This search covers 13 crystals of space group Pmm2 that contain rhodium. We seek a bulk modulus of 210.10 GPa within 4.00 GPa. Each candidate is calculated in turn with MACE-MPA-0 in MACE 0.3.16. Known values of formation energy from earlier calculations:

| candidate | formation energy (eV/atom) |
|---|---|
| Co6NiRh | 0.02 |
| Co5Rh | 0.03 |
| Ti2Al3Rh | -0.56 |
| AlCuRh2 | -0.42 |
| Al6Co2NiCuRh2 | -0.70 |
| AlNiCuRh | -0.27 |
| FeNi2Rh | -0.06 |
| Al4Ni2RhIr | -0.83 |
| Rh5Re3 | -0.10 |
| Co2NiRh | 0.04 |
| Co11Rh | 0.02 |
| Ta3Co5Rh2Ru2 | -0.29 |
| Co3Rh | 0.03 |

For crystals of space group Pmm2 that contain rhodium, formation energy and bulk modulus mostly rise together in earlier results. A higher formation energy therefore suggests a higher bulk modulus.

1. We start with Al6Co2NiCuRh2. It gives 180.00 GPa.
2. Below the target, the search moves to a higher formation energy and takes Ti2Al3Rh (-0.56 eV/atom). This gives 138.05 GPa.
3. The result for Ti2Al3Rh moved away from the target, against the rule of thumb. So formation energy is not all that counts. The search goes on. Since the value is too low, we try FeNi2Rh. Its formation energy of -0.06 eV/atom is higher. The result is 206.02 GPa.
4. Since this is too low, a crystal with a higher formation energy is taken next: Co6NiRh, with a formation energy of 0.02 eV/atom, which gives 205.61 GPa.
5. Co6NiRh breaks the rule of thumb. Its result lies further from the target. Other factors besides formation energy matter. The search continues. Since the value is too low, we try Co2NiRh. Its formation energy of 0.04 eV/atom is higher. The result is 219.09 GPa.
6. Since the value is too high, we try Co5Rh. Its formation energy of 0.03 eV/atom is lower. The result is 206.61 GPa.

This crystal is the one sought, and the search stops.